Using VASP 6.6.1 with revPBE, effective electron mass is calculated candidate by candidate to find which of 10 crystals of three elements reaches 0.342 mₑ within 0.060 mₑ. All structures had previously been relaxed at the PBE level. Earlier calculations give the minimum direct gap of each candidate, as listed below.

```
candidate  structure  minimum direct gap (eV)
SnSiO4          P2_1                     3.10
SiGe3O8         P3m1                     2.94
Sc3AlO6           R3                     4.48
InAu7O4         C2/m                     0.65
SiC3O8          P3m1                     2.13
LuSc3O6           R3                     4.48
GaBiO3          R-3c                     2.52
Y2GaH9         P-3m1                     2.69
Ge5Te4S           Cm                     0.66
SiSn3O8         P3m1                     1.83
```

Guided by earlier results for crystals of three elements, in which a larger minimum direct gap mostly accompanies a larger effective electron mass, the search picks candidates accordingly.

The calculation for LuSc3O6 comes first and returns 1.971 mₑ. A smaller minimum direct gap is needed, and SiSn3O8 (1.83 eV) is calculated next, returning 0.359 mₑ. Since this agrees with the target of 0.342 mₑ, the search ends with this crystal.